**Which pressure gives Mn2Sb2O5 (P-3m1) the wanted density**

At what pressure does the density of Mn2Sb2O5 (P-3m1) come to 6.13 g/cm³ within 0.02 g/cm³? I determined this with rev-vdW-DF2 calculations in VASP. The available runs cover 0, 1.5, 3 and 4.5 GPa and nothing in between.

The first run, at 1.5 GPa, gives 5.99 g/cm³. At this point the value was too low, and it is known that pressure raises the density. Following that, I tried 4.5 GPa, which gave 6.19 g/cm³. A straight line through the last two runs reaches the target at about 3.6 GPa. The nearest setting available is 3 GPa, which gives 6.10 g/cm³. Neither 3 GPa nor 4.5 GPa gives a result within the tolerance, although these neighbouring settings bracket the target of 6.13 g/cm³. 3 GPa is the closer of the two, with 6.10 g/cm³. If the value changes linearly between them, the target lies at about 3.5 GPa.